For Ni3PtSi3Ge (Pm), we search for the shear strain between [010] and [100] that yields a mean nearest-neighbour distance of 2.3473 Å within 0.0005 Å, running PBE calculations in SIESTA. Only the settings 0, +1.5, +3 and +4.5 % enter the calculations, so the answer must come from among them.

A first run at 0 % returns 2.3535 Å. With the first run at the edge of the range and its value too high, every remaining candidate lies on one side. The search turns to +1.5 % and obtains 2.3508 Å. The two most recent runs define a straight line that meets the target at about +3.4 %. The run at +3 %, the nearest available setting, gives 2.3476 Å. This is within the tolerance of the target value, so the search ends.